We search 10 crystals that contain scandium for a density of states near the Fermi level of 0.31 states/eV per atom, within 0.03 states/eV per atom. The calculations use PBEsol in CP2K. One candidate is done at a time. Structures: relaxed first with PBE, a separate method. Candidates and their known mean atomic mass:

```json
[
  {"candidate": "YScV2O6 (P-3m1)", "mean atomic mass (u)": 33.17},
  {"candidate": "ScMn2CuS4 (P4/mmm)", "mean atomic mass (u)": 43.33},
  {"candidate": "Sc2MnBiO6 (R3)", "mean atomic mass (u)": 44.98},
  {"candidate": "Sc4BN5 (R-3m)", "mean atomic mass (u)": 26.07},
  {"candidate": "Sc2InBi3 (P-6m2)", "mean atomic mass (u)": 138.61},
  {"candidate": "Sc3Mn3Sn2 (P-6m2)", "mean atomic mass (u)": 67.14},
  {"candidate": "Sc2AlBi3 (P-6m2)", "mean atomic mass (u)": 123.97},
  {"candidate": "La2ScTiO6 (P4/mmm)", "mean atomic mass (u)": 46.66},
  {"candidate": "ScNi5 (P6/mmm)", "mean atomic mass (u)": 56.40},
  {"candidate": "La3ScBr3 (Pm-3m)", "mean atomic mass (u)": 100.20}
]
```

Earlier data on crystals that contain scandium help here. Those with a higher mean atomic mass tend to have a higher density of states near the Fermi level. So the mean atomic mass points to the next candidate. The search begins with ScMn2CuS4, whose density of states near the Fermi level is 0.47 states/eV per atom. Since the result is too high, the next candidate has a lower mean atomic mass. This is Sc4BN5, with 26.07 u. Its result: 0.02 states/eV per atom. A straight line through the last two results puts the target at a mean atomic mass of about 37.19 u. Of the candidates left, YScV2O6 comes nearest, at 33.17 u. It gives 0.31 states/eV per atom. This crystal matches the target 0.31 states/eV per atom. The search stops after three runs.